The question here is which biaxial strain in the (001) plane brings the mean nearest-neighbour distance of TaSF2 (P4/mmm) to 2.1110 Å within 0.0020 Å, and we address it with PET-MAD-S 1.6 in UPET. Runs were possible at -1, 0, +1 and +2 % and at no other settings, which limits the question to these points.

We begin at +1 %, which yields 2.1241 Å. The value so far was too high. Because stretching a crystal usually moves its atoms apart, the next run used 0 %, which gave 2.1096 Å. This lies within the tolerance, so the search ends here. An interpolation between the runs places an exact value of 2.1110 Å at roughly +0.10 %.